**Tuning FeNi4Pt (P3m1) to a chosen strain normal to the plane by varying the biaxial strain in the (0001) plane**

We want to find the biaxial strain in the (0001) plane that brings the strain normal to the plane of FeNi4Pt (P3m1) to -0.43 %, give or take 0.08 %, using PBEsol in VASP. Runs can be done at -1, -0.5, +0.5 and +1 %, but not at any setting in between or beyond.

We start at -0.5 % and get 0.38 %. Physics helps here: a crystal that is stretched in a plane usually gets thinner across it. As the current value is too high, we move to +1 %. The result is -0.78 %. A straight line through the last two runs reaches the target at about +0.55 %. The nearest available setting is +0.5 %, which gives -0.39 %. That is close enough to the target of -0.43 %, so the search ends after three runs.